### Tuning the lattice parameter b of AuCl3 (P2_1/c) through the pressure

The question for AuCl3 (P2_1/c) is this: at which pressure does its lattice parameter b come to 11.1949 Å, within 0.0500 Å? Calculations with MACE-MPA-0+D3(BJ) in MACE will tell us. We should keep in mind that runs are possible only at 0, 2, 4 and 8 GPa.

At 8 GPa, the first calculation gives a value of 10.1599 Å. We know that pressure usually shortens the lattice parameters. With the current value too low, this points us toward 2 GPa, and the run there gives 10.9059 Å. By a linear estimate from the last two runs, the target should lie at about -0.3 GPa. The run at 0 GPa, the nearest setting available, gives 11.2043 Å. The result therefore lies close enough to the target of 11.1949 Å, and we stop after three runs.